This study identifies, by calculation, the biaxial strain in the (100) plane required for the density of ZrHfNb2N4 (Pmmm) to equal 9.21 g/cm³ within 0.01 g/cm³. All runs use PBE as implemented in Quantum ESPRESSO 7.5. No settings other than 0, +0.75, +1.5 and +2.25 % were included in the calculations.

An initial run at 0 % yields 9.36 g/cm³.

The present value is too high. Because stretching a crystal usually lowers its density, the appropriate next setting is +0.75 %, and this yields 9.29 g/cm³.

The last two runs, joined by a straight line, indicate a setting of about +1.61 %. The nearest available choice is +1.5 %, returning 9.21 g/cm³.

This value meets the target within the tolerance, and no further calculations are required.